**Screening crystals of three elements for a required effective electron mass**

We look among 12 crystals of three elements for one with an effective electron mass of 0.354 mₑ, to within 0.030 mₑ. Each candidate is calculated separately with AM05 in Quantum ESPRESSO 7.5. Keep in mind that the geometries come from an earlier relaxation with PBEsol. Earlier calculations give the following values of band gap for the candidates:

| candidate | band gap (eV) |
|---|---|
| Zr2HfO6 (C2) | 4.80 |
| CaSO4 (Cmcm) | 6.20 |
| LiAsSe2 (Cm) | 0.38 |
| TaSbO5 (I4mm) | 1.82 |
| Ga2InN3 (P3m1) | 0.47 |
| NaLi5P2 (P3m1) | 0.86 |
| GeC3O8 (C2) | 4.20 |
| Cd5Te4Se (R3m) | 0.41 |
| NaLaO2 (R-3m) | 4.01 |
| Cd3Se2S (I-4m2) | 0.65 |
| Al2GaSb3 (Imm2) | 0.77 |
| ZnCd4Te5 (R3m) | 0.70 |

In earlier results for crystals of three elements, candidates with a larger band gap mostly showed a larger effective electron mass. That trend guides the selection here.

The calculation for ZnCd4Te5, our first candidate, returns 0.067 mₑ.

That is below the target, so the next candidate should have a larger band gap: TaSbO5, whose band gap is 1.82 eV. It gives 0.906 mₑ.

According to a straight line through the two most recent results, the target corresponds to a band gap of about 1.08 eV. The candidate closest to this value is NaLi5P2, with 0.86 eV, and it produces 0.346 mₑ.

That result is within the tolerance, so this crystal is the one sought.